Finding the share of Se replaced by Te at which GaIn3Se4 (single layer) reaches a set lattice parameter a

Problem: at which share of Se replaced by Te does the lattice parameter a of GaIn3Se4 (single layer) reach 4.07 Å, within 0.01 Å? Calculations with SevenNet-l3i5+D3(BJ) in SevenNet answer this. Results can be obtained for 0, 25, 50, 75 and 100 %, and for no other settings.

At 75 %, the first run gives 4.14 Å.

The result lies above the target. To find the direction, a second run is made at 50 %: 4.07 Å. That result is close enough to the target of 4.07 Å, and the search stops after two runs.